The aim here is to find the pressure at which GePb3 (P-4m2) has a mean nearest-neighbour distance of 2.84 Å, to within 0.01 Å, using PBE in GPAW 26.7.0. The choice is restricted to the settings 0, 1, 2 and 3 GPa, since runs are possible at these values only.

Our first run is at 0 GPa and gives 2.87 Å. So far the value is too high. Since pressure usually brings the atoms closer together, the next run moves to the side that this points to, with 1 GPa, and gives 2.84 Å. That is within the tolerance, so the search stops here.